The task: find one of 11 crystals that contain manganese whose Debye temperature is 299 K, within 20 K. We calculate candidates one by one with PBE in VASP.

For each candidate, earlier calculations provide the mean nearest-neighbour distance. We list these values below.

| candidate | structure | mean nearest-neighbour distance (Å) |
|---|---|---|
| MnIr | P4/mmm | 2.632 |
| MnNi3 | Cu3Au type | 2.522 |
| MnGaCo2 | Heusler | 2.475 |
| MnPt3 | Cu3Au type | 2.776 |
| Mn2NiPt | I4/mmm | 2.638 |
| MnCoPd2 | Pmmm | 2.673 |
| MnGeO4 | Cmmm | 1.892 |
| MnTe | rock salt | 2.881 |
| MnB2 | P6/mmm | 1.903 |
| TiMnCo2 | Heusler | 2.528 |
| MnCdTe2 | R3m | 2.772 |

We draw on earlier results for crystals that contain manganese. In these, a larger mean nearest-neighbour distance mostly means a lower Debye temperature. That steers the choice.

We start with MnB2. The result is 936 K. The result lies above the target. The next candidate needs a larger mean nearest-neighbour distance. We take MnTe (2.881 Å) and get 243 K. A straight line through the last two results puts the target at a mean nearest-neighbour distance of about 2.802 Å. MnPt3 comes nearest among those left, with 2.776 Å. It gives 308 K. This is within the tolerance of the target, and the search stops after three runs.